### Films that contain tin screened for surface energy

Target: a surface energy of 0.48 J/m², within 0.02 J/m². Candidates: 10 films that contain tin. Method: WC in SIESTA 5.4.2, one candidate per run. Values of mean nearest-neighbour distance for each candidate, from earlier calculations, are listed below.

```
candidate         crystal structure    film  mean nearest-neighbour distance (Å)
ZnSnTeC(11-20)                  R3m   3.8 Å                               2.1583
Ge4SnTe4S(11-20)                R3m   6.3 Å                               2.6637
CuAuSn2(10-10)                P-3m1   7.3 Å                               2.6491
Sn2Sb2Se5(010)                   Cm  11.8 Å                               2.7149
SnS2(110)                     I-42d   9.7 Å                               2.3849
Sn2SbCl(11-20)                 R-3m   4.5 Å                               2.8122
SnPbSeS(11-20)                  R3m   6.3 Å                               2.6797
Ba2SnO4(001)                 I4/mmm   6.7 Å                               2.2939
SnPbTeS(11-20)                  R3m   4.3 Å                               2.7518
ZnSnF6(10-10)                   R-3   7.6 Å                               1.9560
```

For films that contain tin, earlier results indicate that a larger mean nearest-neighbour distance mostly goes with a lower surface energy. The next candidate is chosen on this basis. For SnS2(110), the first candidate, the calculated surface energy is 0.60 J/m². Above target. Next is CuAuSn2(10-10), with a larger mean nearest-neighbour distance (2.6491 Å). Result: 0.99 J/m². CuAuSn2(10-10) moved the result away from the target. The mean nearest-neighbour distance is evidently an incomplete guide, and the search continues. Since the value is above the target, Sn2SbCl(11-20) is chosen next for its larger mean nearest-neighbour distance of 2.8122 Å. It yields 0.34 J/m². A straight line through the last two results puts the target at a mean nearest-neighbour distance of about 2.7771 Å. Of the remaining candidates, SnPbTeS(11-20) comes nearest (2.7518 Å), and it gives 0.28 J/m². The result for SnPbTeS(11-20) does not follow the trend in mean nearest-neighbour distance. The search is continued with this in mind. Since the value is below the target, Ge4SnTe4S(11-20) is chosen next for its smaller mean nearest-neighbour distance of 2.6637 Å. It yields 0.48 J/m². This crystal is the one sought, and the search ends.